### Finding the strain along [100] under uniaxial stress for a target volume per atom in Nb2AlCoS2 (Pm)

This run series determines the strain along [100] under uniaxial stress at which the volume per atom of Nb2AlCoS2 (Pm) reaches 15.221 Å³, within 0.006 Å³. Each run is a PBE calculation in Quantum ESPRESSO. Only the settings -1.5, -1, -0.5 and 0 % are available for runs.

The search starts at −0.5 %. The result is 15.300 Å³.

The value so far is too high. Since stretching a crystal usually gives it more volume, the next setting is taken from the side this points to. That setting is −1 %. It gives 15.260 Å³.

A straight line through the last two runs reaches the target at about −1.49 %. The nearest available setting is −1.5 %. The run at −1.5 % gives 15.221 Å³.

The target of 15.221 Å³ is reached within the tolerance. The search stops after three runs.

Each run of the workflow has one row in the table below. The rows keep the order of the runs.

| strain (%) | volume per atom (Å³) |
|---|---|
| −0.5 | 15.300 |
| −1 | 15.260 |
| −1.5 | 15.221 |